Solving for strain along [111] under uniaxial stress at a prescribed minimum direct gap of GeC (zinc blende)

Task: find the strain along [111] under uniaxial stress at which GeC (zinc blende) has a minimum direct gap of 2.979 eV (tolerance 0.030 eV). Method: PBE, in the unnamed plane-wave code. Restriction: the setting is limited to 0, +1.2, +2.4 and +3.6 %.

Starting at 0 %: 3.136 eV. Since the first run already sat at an end of the range and came out too high, every remaining candidate lies on one side of it. Next: +1.2 %. Result: 2.995 eV. This is within the tolerance, and the search ends.